Which biaxial strain in the (0001) plane brings NiRu (R-3m) to the wanted volume per atom

At which biaxial strain in the (0001) plane does NiRu (R-3m) reach a volume per atom of 13.09 Å³, within 0.03 Å³? I worked this out with LAK calculations in VASP. Only 0, +1, +2 and +3 % are available as settings for these runs.

I started at 0 %, which gave 12.74 Å³. With the current value too low, and given that stretching a crystal usually gives it more volume, the sensible next step was +2 %. It produced 13.10 Å³. Since that falls inside the tolerance, no further runs were needed. In total it took two runs.